**Minimum direct gap of GaIn3Se4 (P3m1) as a function of strain along [1-100] under uniaxial stress**

The question is: what strain along [1-100] under uniaxial stress brings the minimum direct gap of GaIn3Se4 (P3m1) to 1.658 eV, to within 0.010 eV? The calculations use PBE0@PBE in GPAW 26.7.0. Before these calculations, the structures had been relaxed with PBE+D3(BJ), which is a different method. Runs can be done at -2, -1, 0, +1 and +2 %, and at no other setting.

Starting at 0 %, the calculation gives 1.627 eV.

Too low. A single run does not say which way to change the setting, so the next run is at +1 %. It gives 1.543 eV.

The result moved away from the target. So we go to the other side, to -1 %, and get 1.698 eV.

The target of 1.658 eV lies between the results of -1 % and 0 %. These two settings are neighbours, so there is nothing left to try between them, and neither result is within the tolerance. The closer result belongs to 0 %, at 1.627 eV. By linear interpolation, the target would be reached at about -0.4 %.

Here are all the runs from the steps above, in the order in which they were made.

| strain (%) | minimum direct gap (eV) |
|---|---|
| 0 | 1.627 |
| 1 | 1.543 |
| -1 | 1.698 |